Among 11 crystals that contain nitrogen, we search for one whose minimum direct gap equals 2.12 eV to within 0.10 eV. Each candidate is calculated in turn with G0W0@PBE in VASP. Before these calculations, the crystal structures had been relaxed with PBEsol.

The following table gives the mean atomic mass, already available for all candidates.

```
candidate	mean atomic mass (u)
Ga3AsN4 (P3m1)	42.51
ScAl2GaN4 (P4mm)	28.08
YSc2GaN4 (P2/m)	38.07
SrTiN2 (P4/nmm)	40.88
YAl2GaN4 (Pm)	33.58
TaNb3N4 (C2)	64.46
Sc2GaN3 (Immm)	33.61
GaAlN2 (R3m)	31.18
ScGaN2 (P-4m2)	35.67
YGaN2 (R3m)	46.66
AlIn2N3 (P3m1)	49.77
```

The choice of candidates is guided by earlier results for crystals that contain nitrogen, in which a higher mean atomic mass usually came with a smaller minimum direct gap.

For YAl2GaN4, the first candidate, the calculated minimum direct gap is 3.85 eV.

Being above the target, this result leads us to YGaN2, which has a higher mean atomic mass of 46.66 u. The calculation returns 2.14 eV.

The search thus ends with this crystal, which matches the target of 2.12 eV within the tolerance. In total it took two runs.